The aim was a minimum direct gap of 2.377 eV for Mg5Zn3O8 (R3m), with a tolerance of 0.005 eV, reached by varying the biaxial strain in the (0001) plane. All runs were done in VASP 6.6.1 at the PBEsol level. Runs were available for -2.25, -1.5, -0.75 and 0 %, and only for these.

At 0 %, the starting point, the result was 2.345 eV.

The value from the first run was too low. That run had used an extreme setting, so all remaining settings lay on one side of it, and −1.5 % came next, giving 2.412 eV.

A straight line through the last two runs reached the target at about −0.72 %. The nearest available setting was −0.75 %, which gave 2.380 eV.

Since this met the target within the tolerance, the search was complete after three runs.